Search among crystals that contain magnesium for a target elastic constant C13

Among 11 crystals that contain magnesium, the one with an elastic constant C13 of 119 GPa, within 4 GPa, is sought. The elastic constant C13 is calculated with PBEsol in the unnamed plane-wave code for one candidate at a time. Values of formation energy from earlier calculations are given for each candidate in the following table.

```json
[
  {"candidate": "Mg2TaPt3", "structure": "P4/mmm", "formation energy (eV/atom)": -0.7625},
  {"candidate": "Mg2SiGeO6", "structure": "R3", "formation energy (eV/atom)": -2.5171},
  {"candidate": "Mg2ZnCdSe4", "structure": "I-42m", "formation energy (eV/atom)": -0.9092},
  {"candidate": "MgSiO3", "structure": "R3c", "formation energy (eV/atom)": -2.7247},
  {"candidate": "MgZn4O5", "structure": "R3m", "formation energy (eV/atom)": -1.6964},
  {"candidate": "Mg2ZnHgTe4", "structure": "I-42m", "formation energy (eV/atom)": -0.5364},
  {"candidate": "Mg5ZnSe6", "structure": "P4/mmm", "formation energy (eV/atom)": -1.1130},
  {"candidate": "CaMgSi2Ge2", "structure": "R3m", "formation energy (eV/atom)": -0.2231},
  {"candidate": "MgZrN2", "structure": "P3m1", "formation energy (eV/atom)": -1.3886},
  {"candidate": "MgSiN2", "structure": "I-42d", "formation energy (eV/atom)": -1.2487},
  {"candidate": "MgSnAsP", "structure": "R3m", "formation energy (eV/atom)": -0.2497}
]
```

The choice of candidates is guided by earlier results for crystals that contain magnesium, in which a higher formation energy mostly goes with a lower elastic constant C13.

The calculation of Mg2SiGeO6 is carried out first and gives 80 GPa. The last result falls short of the target. A candidate with a lower formation energy is therefore calculated: MgSiO3 (-2.7247 eV/atom), which yields 115 GPa. This crystal is therefore accepted as the one looked for, and the search is concluded.